# Finding a crystal with a given band gap among crystals that contain magnesium

The task: among 12 crystals that contain magnesium, find one with a band gap of 0.811 eV, give or take 0.200 eV. Each candidate is calculated separately with PBE, using VASP. For each candidate, the formation energy is known from earlier calculations and is shown in the table.

\begin{tabular}{lr}
\hline
candidate & formation energy (eV/atom) \\
\hline
MgRu6As2P2 (Amm2) & -0.39 \\
MgTiB2O6 (R-3) & -2.69 \\
MgNiPCl (I-4m2) & -0.46 \\
Sr2CaMgC4O12 (Pm) & -2.22 \\
Mg2ZnGeO4 (P4mm) & -1.83 \\
MgCdCo2O4 (P3m1) & -1.21 \\
MgZnSe2 (Cmmm) & -0.94 \\
LiMg2Ag (Heusler) & -0.22 \\
SrLi2MgP2O8 (P-3) & -2.65 \\
Mg6ZnSn (P4/mmm) & -0.08 \\
Li2MgNb2O7 (I4/mmm) & -2.45 \\
Mg3ZnCd2Hg2Se8 (Cm) & -0.75 \\
\hline
\end{tabular}

This trend holds for crystals that contain magnesium in earlier results: a higher formation energy mostly comes with a smaller band gap. It helps us decide which candidate to try. As a first try we take MgZnSe2. The calculated band gap is 1.762 eV. Too high a result points to a higher formation energy, and MgRu6As2P2, at −0.39 eV/atom, is calculated next, yielding 0.000 eV. Using a linear estimate through the last two points, we aim for a formation energy of about −0.64 eV/atom. That leads us to Mg3ZnCd2Hg2Se8, with −0.75 eV/atom, and the result is 0.761 eV. This crystal fits the target, and the search is done.